Candidates from a set of 14 crystals that contain cadmium are calculated in turn, with PBE in Quantum ESPRESSO 7.5, until one has a degree of spin polarisation near the Fermi level within 3 % of 76 %. The mean atomic mass of each candidate is already known and is listed below.

| candidate | structure | mean atomic mass (u) |
|---|---|---|
| ZnCd2CuO4 | Pm | 52.22 |
| Mn3Cd2Ni3C2 | P4mm | 58.97 |
| ZnCd2CuO4 | P3m1 | 52.22 |
| CdCoO2 | P4/mmm | 50.84 |
| Ba2CdOsO6 | Fm-3m | 67.33 |
| MnCdTe2 | P-3m1 | 105.64 |
| Cd2CoTeO6 | Fm-3m | 50.73 |
| VCdN2 | R-3m | 47.84 |
| Mn2CdSb | P-6m2 | 86.01 |
| CdNiS2 | R3m | 58.81 |
| Cd2Fe3Ni3C2 | P4mm | 59.25 |
| CdCo2O3 | I-4m2 | 46.38 |
| Mn6Cd2CN | P4/mmm | 58.05 |
| Mn2CdNi | P4/mmm | 70.24 |

Earlier results for crystals that contain cadmium show that those with a higher mean atomic mass mostly have a lower degree of spin polarisation near the Fermi level. This guides the choice.

The search starts with Mn6Cd2CN, which gives 26 %.

To raise the value, a candidate with a lower mean atomic mass is taken: CdCo2O3, at 46.38 u. The result is 92 %.

The last two results, taken on a straight line, point to a mean atomic mass near 49.21 u. The next candidate is therefore VCdN2, at 47.84 u, which gives 78 %.

The result matches the target of 76 % within the tolerance. This crystal is the one looked for.